To identify which of 14 crystals that contain oxygen has an elastic constant C44 of 114.40 GPa, within 5.00 GPa, candidates are calculated singly with PBEsol in VASP 6.6.1.

The table lists the formation energy of the candidates, as obtained in earlier calculations.

| candidate | formation energy (eV/atom) |
|---|---|
| ScAl2InO6 (P-3m1) | -2.8780 |
| SrVO3 (cubic perovskite) | -2.8967 |
| LaCuO2 (R-3m) | -2.3573 |
| AlBO3 (R-3c) | -2.8255 |
| Ba3HfSn2O9 (P-3m1) | -2.7217 |
| MgZn4O5 (I-4m2) | -1.7252 |
| Sc2AsO (R-3m) | -2.0381 |
| MgSc4ZnO8 (F-43m) | -3.1919 |
| Rb2KNbO8 (I-42m) | -1.4925 |
| Mg4SiPbO8 (F-43m) | -2.3951 |
| CuScO2 (P6_3/mmc) | -2.4364 |
| AgPO3 (R-3) | -1.4616 |
| Mg2SnO4 (spinel) | -2.3516 |
| Ba2TiSiO6 (Fm-3m) | -3.0414 |

Earlier results for crystals that contain oxygen show that a higher formation energy mostly comes with a lower elastic constant C44. This trend guides the choice of candidates. The search starts with MgZn4O5, which gives 66.31 GPa. The result is too low. The next candidate, Mg2SnO4, has a lower formation energy (-2.3516 eV/atom) and gives 97.05 GPa. Linear estimation from the last two results places the target near a formation energy of -2.7051 eV/atom. The closest remaining candidate is Ba3HfSn2O9, at -2.7217 eV/atom, which gives 101.98 GPa. Too low. Moving to a lower formation energy, the next candidate is ScAl2InO6 (-2.8780 eV/atom), with a result of 124.34 GPa. Drawing a straight line through the two latest results gives a formation energy of roughly -2.8085 eV/atom. Among the candidates left, AlBO3 (-2.8255 eV/atom) is closest and gives 113.64 GPa. This crystal therefore meets the criterion, and the search stops after five runs.